Locating a desired ionisation energy among films with (10-10) faces

To find which of 11 films with (10-10) faces has an ionisation energy of 6.61 eV within 0.07 eV, I calculated the candidates one by one using VASP at the HSE06 level. All structures had first been relaxed using r2SCAN. For each candidate, the band gap was already available from earlier calculations. These values are as follows.

| candidate | crystal structure | film | band gap (eV) |
|---|---|---|---|
| BN(10-10) | wurtzite | 4.4 Å | 5.60 |
| SiC(10-10) | wurtzite | 8.0 Å, H-capped | 3.98 |
| Cs2ScCoBr6(10-10) | P-3m1 | 13.1 Å | 2.12 |
| CdSe(10-10) | wurtzite | 11.4 Å | 2.03 |
| CdCN2(10-10) | R-3m | 6.1 Å | 1.62 |
| Li2SnF6(10-10) | P-31m | 17.5 Å | 7.76 |
| MgPb3S4(10-10) | R-3m | 5.8 Å | 0.93 |
| HgTe(10-10) | wurtzite | 15.9 Å | 0.74 |
| InN(10-10) | wurtzite | 12.3 Å | 0.88 |
| ZnHgS2(10-10) | P6_3mc | 10.2 Å | 1.66 |
| InSb(10-10) | wurtzite | 8.0 Å | 1.27 |

For films with (10-10) faces, earlier results indicate that the ionisation energy is mostly higher where the band gap is larger. I chose the candidates accordingly.

A first calculation for SiC(10-10) gave 5.60 eV. To bring the value up, I chose BN(10-10), whose band gap is larger at 5.60 eV. Its result was 6.52 eV. As the result was below the target, the next candidate needed a larger band gap. Li2SnF6(10-10), with 7.76 eV, gave 10.58 eV. I found no crystal that meets the target of 6.61 eV. Judging by the values obtained and by the rule used to choose candidates, the sought crystal would have a band gap from 5.60 eV to 7.76 eV. None of the candidates not yet computed lies in this interval. Of those computed, BN(10-10) came closest, with 6.52 eV.